# Candidates for a target Debye temperature among crystals of two elements

This section searches 16 crystals of two elements for one with a Debye temperature of 481.19 K to within 10.00 K, calculating the Debye temperature of each candidate in turn with PET-OMat-S in UPET.

The candidates and their mean nearest-neighbour distance, taken from earlier calculations:

| candidate | structure | mean nearest-neighbour distance (Å) |
|---|---|---|
| MoO3 | ReO3 type | 1.9074 |
| SrHg | CsCl type | 3.4750 |
| KBi2 | cubic Laves | 3.5879 |
| TaNb | Cmmm | 2.8646 |
| CoCu3 | I4/mmm | 2.5330 |
| RuMo | P4/mmm | 2.7435 |
| Ni3Pd | P4/mmm | 2.4969 |
| TiAs | NiAs type | 2.6097 |
| SnO2 | Pbcn | 2.0665 |
| YMg | CsCl type | 3.2887 |
| NiW | P4/mmm | 2.6552 |
| Al3Ga | Cmmm | 2.8729 |
| SrCo2 | cubic Laves | 2.7897 |
| Na3P | P6_3/mmc | 2.8896 |
| TaW7 | P-4m2 | 2.6266 |
| SbO | Pm-3m | 2.3339 |

Among crystals of two elements, a larger mean nearest-neighbour distance mostly goes with a lower Debye temperature, according to earlier results. The choice of the next candidate follows this trend.

Starting with SrCo2 gives 204.93 K.

Below target, so the next choice is MoO3, with a smaller mean nearest-neighbour distance of 1.9074 Å. It yields 706.29 K.

By a linear estimate, the target corresponds to a mean nearest-neighbour distance of roughly 2.3035 Å. Of those left, SbO, at 2.3339 Å, is the closest and yields 302.80 K.

A straight line through the previous two results gives a mean nearest-neighbour distance of about 2.1453 Å for the target. Next is SnO2 (2.0665 Å), the nearest remaining, with 486.44 K.

This meets the target within the tolerance, and the search among the crystals ends here.